At which pressure does the volume per atom of Nb (bcc) come to 18.14 Å³, within 0.04 Å³? I tried to answer this with r2SCAN calculations in the unnamed code. Only the following settings could be computed: -2, -1, 0, 3, 7, 15, 30, 50, 75 and 100 GPa.

The first calculation, at 0 GPa, comes out at 18.02 Å³.

So far the value was too low. It is well established that pressure lowers the volume per atom, so the next setting to try was -1 GPa, and it gave 18.12 Å³.

Since this is within the tolerance, there was no need for another run.